Using PBE+D3(BJ) in VASP, we search for the biaxial strain in the (010) plane at which the mean nearest-neighbour distance of TiW2MoSe8 (Pmm2) equals 2.5318 Å, give or take 0.0010 Å. Since calculations could be done at -1, 0, +1 and +2 % only, the question must be answered among these values.

A first calculation at +1 % yields 2.5385 Å.

At present the result is too high. We know that stretching a crystal usually moves its atoms apart, and this points towards 0 %. That setting gives 2.5320 Å.

The result is therefore acceptable and no further runs are needed.